The aim is to identify, among 9 crystals of space group Cm, one with a minimum direct gap of 1.5 eV (within 0.1 eV), calculating candidates one after another with SCAN in VASP. The geometries used here come from an earlier relaxation with r2SCAN+D3(BJ).

For each candidate, the known mean atomic mass is given in the following table.

| candidate | mean atomic mass (u) |
|---|---|
| Sn4Se7S | 88 |
| W2MoS6 | 73 |
| MgSn5O6 | 59 |
| ZrHf2TiSe6S2 | 86 |
| Al8Te2Se3S3 | 50 |
| ZrHf2Se4S2 | 92 |
| W4Te3Se5 | 126 |
| ZnCdBr2Cl2 | 68 |
| Bi2Sb2Te5S | 133 |

The choice of candidates was guided by earlier results for crystals of space group Cm, in which those with a higher mean atomic mass mostly show a smaller minimum direct gap.

To begin, ZrHf2Se4S2 is taken, giving a minimum direct gap of 1.1 eV.

Since the value falls short, a candidate with a lower mean atomic mass comes next. That is ZrHf2TiSe6S2 (86 u), which gives 0.2 eV.

Against the expectation from the mean atomic mass, ZrHf2TiSe6S2 moves the result away from the target, showing that other factors matter as well. Since the value is below the target, the next choice is MgSn5O6, whose mean atomic mass is lower at 59 u. The result is 1.5 eV.

This crystal is therefore the one sought, and the search ends here.